In this section I look among 11 crystals of four elements for one whose elastic constant C12 is 129 GPa, to within 5 GPa. Each candidate was calculated in turn with PET-OMat-S, using UPET. The following table summarises the volume per atom of each candidate, taken from calculations carried out earlier.

| candidate | structure | volume per atom (Å³) |
|---|---|---|
| Ti2Al3AgRu4 | P4mm | 14.61 |
| MgZn2SbP | P4mm | 22.41 |
| Cs2TlAuI6 | P4/mmm | 45.71 |
| Sc6AlGaC2 | P4/mmm | 18.20 |
| Mg5Hg2TeS6 | R3m | 25.63 |
| CrCuSn2O6 | R3 | 11.81 |
| Ti2CoCuSn2 | P3m1 | 17.12 |
| Ti3Nb2MoN6 | P4/mmm | 10.24 |
| TiAlCN | P4/mmm | 9.60 |
| Na2LiCuTe2 | P-6m2 | 24.65 |
| TiTaAlW | P4mm | 16.63 |

Earlier results for crystals of four elements show that those with a larger volume per atom mostly have a lower elastic constant C12. I use this to guide the choice of the next candidate.

For Ti2Al3AgRu4, the first candidate, I obtain 103 GPa. The result is below the target. Moving to a smaller volume per atom, I took Ti3Nb2MoN6, at 10.24 Å³, which gives 274 GPa. A straight line through the last two results puts the target at a volume per atom of about 13.95 Å³. Of the remaining candidates, CrCuSn2O6 comes nearest, at 11.81 Å³, and it gives 131 GPa. That matches the target of 129 GPa, and the search among the crystals is complete.